Find the biaxial strain in the (001) plane for which the in-plane stress of K4SnS4 (P-43m) equals 0.6 GPa, within 0.1 GPa. The calculations use PET-MAD-S 1.6 and run in UPET. The runs can be done at -1.5, -0.75, +0.75 and +1.5 %. No other settings are possible.

At −0.75 %, the first calculation gives −0.3 GPa.

The value so far is too low. We know that more stretching needs more tensile stress. So the next setting is +0.75 %, on the side this points to. It gives 0.3 GPa.

Draw a straight line through the last two results. It meets the target near +1.50 %. We run at +1.5 %, the closest setting. The result is 0.6 GPa.

This value is close enough to the target of 0.6 GPa. The search stops here.